### Search among crystals that contain lithium for a target formation energy

Goal: among 9 crystals that contain lithium, a crystal with a formation energy of -0.384 eV/atom (within 0.070 eV/atom). Each candidate was run singly with PBEsol in Quantum ESPRESSO 7.5. Known from previous calculations, the mean nearest-neighbour distance of the candidates was as follows.

```
candidate,structure,mean nearest-neighbour distance (Å)
Li4ZrTiO6,C2,2.01
Li4GeO4,Cmcm,1.84
Li2TaAgO4,P-6m2,2.00
LiAu3,Cu3Au type,2.82
NaLiTa2Se6,R32,2.55
Li2SO4,Cmcm,1.63
LiHg5O3F5,R3m,2.16
LiHg3O2,R-3m,2.03
KLiTe2,P6_3/mmc,3.02
```

For crystals that contain lithium, earlier results showed mean nearest-neighbour distance and formation energy rising together: where the mean nearest-neighbour distance was larger, the formation energy was mostly higher as well. The candidates were chosen accordingly.

The search began with Li2SO4. Result: -1.960 eV/atom.

Since the value was too low, the next candidate needed a larger mean nearest-neighbour distance. NaLiTa2Se6, at 2.55 Å, was run and gave -0.697 eV/atom.

A straight line through the last two results put the target at a mean nearest-neighbour distance of about 2.78 Å. Of those left, LiAu3 came nearest (2.82 Å) and gave -0.360 eV/atom.

Its result lay within the tolerance, so this was the crystal looked for. The search ended after three runs.